Finding the biaxial strain in the (100) plane that gives TiNb2Co8Mo (P-4m2) a target in-plane stress

The question is at which biaxial strain in the (100) plane the in-plane stress of TiNb2Co8Mo (P-4m2) reaches 6.383 GPa, within 0.800 GPa. I approached it with PET-OMat-S calculations in UPET. Runs are possible at -2, -1, +1 and +2 % and at no other settings.

At -2 %, the calculation gives -8.799 GPa. Because more stretching needs more tensile stress, and the current value is too low, the appropriate next step is +1 %. The run there gives 3.682 GPa. Linearly, the target would be reached at about +1.6 %. The nearest setting available is +2 %, and it yields 6.687 GPa. The result is within the tolerance, which ends the search after three runs.